At which pressure does the mean nearest-neighbour distance of Ca3SbN (Pm-3m) reach 2.57 Å, within 0.01 Å? We answer this with AM05 calculations in VASP. Only the settings 0, 1.5, 3 and 4.5 GPa are available for runs.

Start with 0 GPa: the result is 2.61 Å. The value is too high. Since pressure usually brings the atoms closer together, the next setting to try is 1.5 GPa, which gives 2.59 Å.

A straight line through the last two runs reaches the target at about 3.0 GPa. The nearest available setting is 3 GPa, which gives 2.57 Å. That is close enough to the target of 2.57 Å, and we are done after three runs.